### Finding a crystal with a given ionisation energy among films with (110) faces

We had 12 films with (110) faces and wanted one with an ionisation energy of 5.3 eV, give or take 0.1 eV. Each candidate took its own HSE06@PBE calculation in GPAW, one after the other. Before any of this, the crystal structures had been relaxed with r2SCAN. Here is the band gap for each candidate, as known from earlier calculations.

```
candidate	crystal structure	film	band gap (eV)
GaAs(110)	zinc blende	6.1 Å	0.856
Si2N2O(110)	Cmc2_1	14.2 Å	5.270
CdSe(110)	zinc blende	10.9 Å	1.951
MgSnAs2(110)	I-42d	8.6 Å	1.487
Ba2YNbO6(110)	Fm-3m	9.0 Å	3.850
BeSe(110)	zinc blende	14.6 Å	3.252
ZrSeS(110)	Imma	8.0 Å	1.500
SnSiO4(110)	C222_1	15.3 Å	4.446
Si3Ge(110)	Pmma	4.1 Å, H-capped	3.394
CsYHgSe3(110)	Cmcm	8.1 Å	3.076
PbS(110)	rock salt	12.5 Å	1.695
Mg2SeS(110)	P4/mmm	13.3 Å	3.244
```

For films with (110) faces, earlier results suggested that when the band gap was larger, the ionisation energy was mostly higher too. That steered the choice.

1. We started with Si2N2O(110), which gave 7.7 eV.
2. To bring the value down, the next pick had a smaller band gap. It was CsYHgSe3(110), whose band gap was 3.076 eV, and the result was 5.8 eV.
3. It was too high, so we went for a crystal with a smaller band gap. That was CdSe(110), at 1.951 eV, and it came out at 6.2 eV.
4. Against the rule, CdSe(110) ended up further from the target, a reminder that band gap was not everything. We carried on. Since the result was above the target, we moved to a smaller band gap and took MgSnAs2(110) (1.487 eV), which gave 5.5 eV.
5. That was too high, so the next crystal had a smaller band gap. It was GaAs(110), with 0.856 eV, and it gave 5.4 eV.

So this crystal was the one, and the search ended.